To find the biaxial strain in the (110) plane that brings the Fermi velocity of InAg (P4/mmm) to 12.359 ×10⁵ m/s (within 0.010 ×10⁵ m/s), I ran a series of PBEsol calculations in VASP 6.6.1. The only settings I can do runs at are 0, +1, +2 and +3 %.

I started at 0 % and got 12.408 ×10⁵ m/s. With the first run placed at one end of the range of settings and its result too high, all remaining candidates lie on a single side. Among them, +2 % comes next, and it gives 12.354 ×10⁵ m/s. Since this is within the tolerance, I ended the search here. For exactly 12.359 ×10⁵ m/s, interpolation between the runs gives about +1.81 %.